Using HSE06 in VASP, we looked for the biaxial strain in the (001) plane at which the strain normal to the plane of SrSnO3 (I4/mcm) comes to 1.0 %, allowing a deviation of 0.2 %. The available runs are restricted to -3, -1.5, +1.5 and +3 %, and intermediate settings were not computed.

The first run, at +3 %, gives −1.8 %. It is known that a crystal that is stretched in a plane usually gets thinner across it. As the value so far is too low, the search turned to +1.5 %, where the result was −1.0 %. The last step helped but did not go far enough, so −3 %, further along, came next and gave 2.3 %. The last two runs, joined by a straight line, suggest roughly −1.2 %, and the nearest setting we could use, −1.5 %, yields 1.1 %. The result falls within the tolerance, so no further runs are needed. In total the search took four runs.